Choice of biaxial strain in the plane normal to [111] for a target minimum direct gap in KMgF3 (cubic perovskite)

The biaxial strain in the plane normal to [111] at which the minimum direct gap of KMgF3 (cubic perovskite) equals 7.60 eV, to within 0.01 eV, is found by calculations in the unnamed code with PBEsol. Admissible settings: -2.5, -2, -1.5, -1, -0.5 and 0 %. No intermediate values can be computed.

The search begins at 0 %, where the value is 7.44 eV. The first run used a setting at one end of the range, and its value was too low. Only settings on one side remain, so the next run uses -1 %. It gives 7.51 eV.

A straight line through the last two runs reaches the target at about -2.29 %. The nearest available setting is -2.5 %, which gives 7.61 eV. This meets the target 7.60 eV within the tolerance. The search ends, having taken three runs.

The table below collects every run described so far, in the sequence in which they were performed.

```
strain (%)  minimum direct gap (eV)
0                              7.44
-1                             7.51
-2.5                           7.61
```